This section looks among 10 crystals that contain lithium for one whose effective electron mass lies within 0.01 mₑ of 0.51 mₑ. Each candidate was calculated in turn with TASK in GPAW. The structures used here had previously been relaxed with r2SCAN.

I list below the band gap of the candidates, as known from earlier calculations.

| candidate | band gap (eV) |
|---|---|
| LiScAg2Cl6 (Fm-3m) | 3.8 |
| Li2Te (antifluorite) | 4.0 |
| LiAlSe2 (R3m) | 2.5 |
| LiGaSe2 (I-42d) | 3.6 |
| LiCNO (R3m) | 7.1 |
| Li2Ga2Se3S (C2) | 3.8 |
| Li2Ga2SeS3 (C2) | 4.4 |
| LiGaSeS (I2_12_12_1) | 4.1 |
| LiMgSb (P6_3mc) | 2.3 |
| LiMg2InS4 (I-42m) | 4.4 |

The choice was guided by earlier results for crystals that contain lithium, in which a larger band gap mostly came with a larger effective electron mass. I began with Li2Ga2Se3S, which gave 0.48 mₑ. This is too low, so I turned to a crystal with a larger band gap: Li2Te, whose band gap is 4.0 eV. It gave 0.35 mₑ. Li2Te did not follow the expected trend, and its result lies further from the target. Factors other than the band gap evidently play a part. With the result too low, a larger band gap was called for, and Li2Ga2SeS3 (4.4 eV) came next, giving 0.57 mₑ. This is too high, so I turned to a crystal with a smaller band gap: LiGaSeS, whose band gap is 4.1 eV. It gave 0.52 mₑ. With this result inside the tolerance, this crystal is the one sought, found after four runs.